Crystals of space group I-4m2 that contain germanium: screening by density

Goal: find, among 10 crystals of space group I-4m2 that contain germanium, a crystal whose density is 7.612 g/cm³ within 0.100 g/cm³. Calculations use PET-OMat-S in UPET, one candidate at a time.

Candidates and their known mean atomic mass:

| candidate | mean atomic mass (u) |
|---|---|
| GaGeSbSe4 | 82.86 |
| Y2MoGeS8 | 50.24 |
| Ti3NiPt2Ge3 | 90.04 |
| CeFeCoGe2 | 80.03 |
| Si4Ge5Pb | 68.27 |
| ScGaGeSe4 | 71.88 |
| LaCoNiGe2 | 80.36 |
| SiGe4 | 63.72 |
| Mo3Ge5Sn2 | 88.84 |
| ZrHfSiGeO8 | 41.54 |

For crystals of space group I-4m2 that contain germanium, past results show a higher mean atomic mass usually together with a higher density. Candidates are picked accordingly.

The search starts with Y2MoGeS8, whose density comes out at 3.299 g/cm³.

Below target, so the next pick is Ti3NiPt2Ge3, whose mean atomic mass, 90.04 u, is higher. Result: 8.780 g/cm³.

The linear estimate from the last two results is a mean atomic mass of about 81.56 u. Of the crystals left, LaCoNiGe2, at 80.36 u, is nearest, and it gives 7.634 g/cm³.

Close enough to 7.612 g/cm³. This crystal is the one, found after three runs.